## Finding a crystal with a chosen band gap among crystals of space group C2

This search goes through 12 crystals of space group C2 to find one with a band gap of 1.874 eV within 0.080 eV. The calculations use PBEsol in VASP, one crystal at a time.

Earlier calculations provide the mean nearest-neighbour distance for every candidate, as summarised below.

```
candidate       mean nearest-neighbour distance (Å)
LiV2BiO7                                     1.7879
Zr3Ge3N8                                     1.8908
Mg3ZnTe2Se2                                  2.5519
HfMoO5                                       1.8754
Al2Ga2SbAs2P                                 2.4381
Al3Mo3Si2Ge                                  2.5761
Hf6Ta2Si2GeC                                 2.6026
Zr2Se3S                                      2.4743
Zr2Zn2CuAg3Se8                               2.4572
LiIn5Te8                                     2.7706
Ta2Nb2AsP3                                   2.5218
WSi3O8                                       1.6439
```

For crystals of space group C2, previous results indicate that the band gap is mostly smaller where the mean nearest-neighbour distance is larger. This trend is used to choose candidates.

Starting with Al2Ga2SbAs2P, we obtain a band gap of 0.672 eV. This is too low, so a crystal with a smaller mean nearest-neighbour distance is next: HfMoO5, whose mean nearest-neighbour distance is 1.8754 Å. It gives 1.928 eV. This crystal therefore meets the requirement, which completes the search.